**Matching a target maximum zone-centre phonon frequency without LO shift in GaP (wurtzite) by varying the pressure**

For GaP (wurtzite), a maximum zone-centre phonon frequency without LO shift of 372 cm⁻¹ is wanted, within 1 cm⁻¹. The pressure that gives it is found from PBEsol calculations in VASP. Only the settings 0, 0.5, 1, 1.5 and 2 GPa are available for runs.

A first run at 0 GPa gives 366 cm⁻¹. Too low a value was returned by the first run. That run had been made at an extreme setting. For this reason the remaining candidates all lie on one side, and 1 GPa is taken next. The result is 372 cm⁻¹. This lies within the tolerance of the target. The search is finished after two runs.